The search covers 12 crystals that contain titanium, with the aim of finding a volume per atom of 11.157 Å³ (tolerance 0.200 Å³). Candidates were calculated one after another with LDA in SIESTA 5.4.2.

Known values of the mean atomic mass for the candidates are as follows.

| candidate | mean atomic mass (u) |
|---|---|
| Zr2HfTiO8 (Pmm2) | 44.73 |
| TiBiO3 (R3m) | 60.97 |
| Ti4H5 (P-42m) | 21.83 |
| Ti3VSi4 (Pm) | 38.36 |
| Zr2HfTiO8 (P-1) | 44.73 |
| TiH2 (I4/mmm) | 16.63 |
| Ti2SeS3 (Cm) | 45.15 |
| TiCrN2 (P4/mmm) | 31.97 |
| LiTi2AlO6 (P4/mmm) | 22.57 |
| TiWSi2 (P-6m2) | 71.97 |
| TiMo3N2 (Imm2) | 60.62 |
| ZrHfTi4N6 (C2) | 45.44 |

Within crystals that contain titanium, earlier results link a higher mean atomic mass to a larger volume per atom in most cases. The candidates were chosen on this basis.

For TiWSi2, the first candidate, the calculated volume per atom is 14.336 Å³. Too high. Moving to a lower mean atomic mass, the next candidate is ZrHfTi4N6 (45.44 u), which yields 9.980 Å³. Too low. Moving to a higher mean atomic mass, the next candidate is TiMo3N2 (60.62 u), which yields 11.518 Å³. The search ended without a match. From the results obtained and the selection rule, the target crystal is expected to have a mean atomic mass between 45.44 u and 60.62 u, but none of the untried candidates falls in this interval. The closest value was obtained for TiMo3N2, at 11.518 Å³.